Calculations with PBE+D3(BJ) in VASP 6.6.1 are used to determine the strain along [11-20] under uniaxial stress at which the mean nearest-neighbour distance of MoS2 (R3m) comes to 2.3903 Å, within a tolerance of 0.0007 Å. A run is possible at each of 0, +1.2, +2.4 and +3.6 %, and these are the only settings we can use.

Starting at 0 %, we obtain 2.3986 Å. The first run already used a setting at one end of the available range, and its value came out too high. Only settings on one side of it are therefore left to try, so the search moves on to +1.2 %, which gives 2.3952 Å. A linear estimate from the last two runs places the target at roughly +2.9 %, so the next run is at the nearest available setting, +2.4 %. It gives 2.3917 Å. The last step went the right way but not far enough, so the next run is at +3.6 %, further on. It gives 2.3882 Å. The search ends without a suitable setting. The results for the neighbouring settings +2.4 % and +3.6 % lie on either side of the target of 2.3903 Å, but neither falls within the tolerance. The closer of the two is +2.4 %, with 2.3917 Å, and a straight line between the two results would reach the target at about +2.9 %.